**Selecting a crystal from crystals of space group P4/mmm by its Young's modulus**

The task is to find, among 8 crystals of space group P4/mmm, a crystal with a Young's modulus of 64.81 GPa to within 2.00 GPa. Each candidate is calculated in turn with rev-vdW-DF2 in VASP.

The table below gives the volume per atom of each candidate, taken from earlier calculations.

| candidate | volume per atom (Å³) |
|---|---|
| ScHfN2 | 11.360 |
| Sn2TeSe | 29.955 |
| Ge2TeSe | 24.729 |
| AlAuS2 | 17.495 |
| CdFeO2 | 11.748 |
| Ge2SeS | 21.198 |
| Cd2TeSe | 25.718 |
| Pb2TeSe | 32.116 |

The choice of candidates was guided by earlier results for crystals of space group P4/mmm, in which a larger volume per atom mostly came with a lower Young's modulus.

The first candidate is Sn2TeSe, whose Young's modulus comes out as 69.50 GPa.

With the result too high, the search moves to Pb2TeSe, whose volume per atom of 32.116 Å³ is larger, and obtains 65.66 GPa.

This is the crystal that was sought, and the search ends here.